Question: which of 8 films that contain indium has an electron affinity of 3.794 eV, within 0.020 eV? The electron affinity is calculated for one candidate at a time, with PBEsol in the unnamed code.

Known band gap values for the candidates, from earlier calculations:

| candidate | crystal structure | film | band gap (eV) |
|---|---|---|---|
| Ga2In2AsN3(11-20) | R3m | 7.1 Å | 0.38 |
| AlInSbAs(11-20) | P3m1 | 17.3 Å | 0.56 |
| La2ScInO6(010) | P2_1/c | 11.3 Å | 2.79 |
| In20Sb2As3P15(11-20) | – | 10 Å, Sb at the surface | 0.89 |
| In20As3P15N2(11-20) | – | 10 Å, N at the surface | 0.76 |
| Ga4InP5(11-20) | R3m | 3.9 Å | 1.78 |
| Li2InSbSe4(100) | I-4m2 | 5.6 Å | 0.59 |
| In4AsP3(11-20) | R3m | 10.5 Å | 0.94 |

Choice of candidate uses a trend from earlier results: among films that contain indium, those with a larger band gap mostly have a smaller electron affinity.

1. Starting with AlInSbAs(11-20), the electron affinity comes out at 4.275 eV.
2. Since the value is too high, a crystal with a larger band gap is chosen next. This is In4AsP3(11-20), with 0.94 eV, and it gives 4.163 eV.
3. The result is above target. Next comes Ga4InP5(11-20), whose band gap is larger at 1.78 eV, and it gives 3.792 eV.

This crystal fits the target, and the search ends after three runs.